Electronic permittivity of Al2O3 (R-3c) as a function of biaxial strain in the (0001) plane

The electronic permittivity of Al2O3 (R-3c) was to be brought to 3.218, within 0.005, by choice of the biaxial strain in the (0001) plane. The runs used PBE in VASP 6.6.1. No runs were possible between or beyond the listed settings, which were -2, -1, 0, +1 and +2 %.

At 0 %, the first run gave 3.261.

Too high so far. One run alone could not show the direction, and a second was made at −2 %, with 3.219. The result fell within the tolerance, and no further runs were needed.